Finding the biaxial strain in the (001) plane that gives Ti7C3N4 (I4mm) a chosen volume per atom

For Ti7C3N4 (I4mm), we look for the biaxial strain in the (001) plane that gives a volume per atom of 9.551 Å³ within 0.020 Å³. The volume per atom is calculated with PBEsol, using VASP. For this question, the set of allowed settings is fixed: 0, +1, +2 and +3 %.

Run 1 is at +3 % and gives 10.007 Å³. At this point the result is too high. It is known that stretching a crystal usually gives it more volume. Applying this, the next setting is +2 %, and the run gives 9.853 Å³. A linear estimate from the last two runs puts the target near 0.0 %. We use the closest available setting, 0 %. It gives 9.552 Å³. This is within the tolerance, so the search ends.